Here is the search for a mean nearest-neighbour distance of 1.8825 Å, within 0.0300 Å, among 12 crystals that contain copper. The mean nearest-neighbour distance was calculated for one candidate at a time, with PBEsol in VASP.

The table below lists each candidate together with its mean atomic mass, known beforehand.

| candidate | mean atomic mass (u) |
|---|---|
| Cu2Pt (R32) | 107.4 |
| In4Ni5Cu3 (P3m1) | 78.6 |
| Ga2Cu3Ag3 (P-6m2) | 81.7 |
| Al4NiCu2Pt (Pmmm) | 61.1 |
| AlCuSeS (Pmm2) | 50.4 |
| CuAg2Se2C3SN3 (Cm) | 45.6 |
| CoNiCu2 (P4mm) | 61.2 |
| ZnCuO2 (Pmmn) | 40.2 |
| Al5CoCu (Cm) | 36.8 |
| Rb2CuAsCl6 (P-3m1) | 52.2 |
| ScGa2Cu3O6 (C2/m) | 39.3 |
| CaCuAs (P4/nmm) | 59.5 |

Past results for crystals that contain copper show the mean atomic mass and mean nearest-neighbour distance rising together for the most part, with a higher mean atomic mass generally meaning a larger mean nearest-neighbour distance. That shaped the order of the search.

1. The first candidate was CaCuAs, with a mean nearest-neighbour distance of 2.6836 Å.
2. Since the result is above the target, I picked ScGa2Cu3O6, whose mean atomic mass is lower, at 39.3 u. It came out at 1.8847 Å.

So this is the crystal in question, and the search ended after two runs.